We seek the biaxial strain in the plane normal to [110] at which CdSe (zinc blende) attains a pressure of −2.07 GPa, within 0.20 GPa, using r2SCAN calculations in the unnamed plane-wave code. Calculations are, however, available only at -2.42, -0.2, +0.57 and +3.82 %, so the answer must be drawn from these settings alone.

A first calculation at +0.57 % produces −0.29 GPa.

It is known that stretching a crystal lowers the pressure in it. As the result obtained so far is too high, the search moves accordingly to +3.82 %, where the value is −1.97 GPa.

The result lies within the tolerance, so no further runs are needed.